This search sought the share of Al replaced by In giving AlSiCN (P3m1) a mean nearest-neighbour distance of 1.8908 Å, within 0.0020 Å. All runs used PBE0 with VASP 6.6.1. Runs were possible only at 0, 33.3, 66.7 and 100 %.

A first calculation at 33.3 % returned 1.8589 Å. Since the result was too low and the direction was not yet known, a run at 66.7 % was added. It returned 1.8749 Å. A straight line through the two latest runs gave about 100 % for the target, so the next run was at 100 %, the closest available. It gave 1.8912 Å. The result fell inside the tolerance, so no further runs were made. The search took three runs.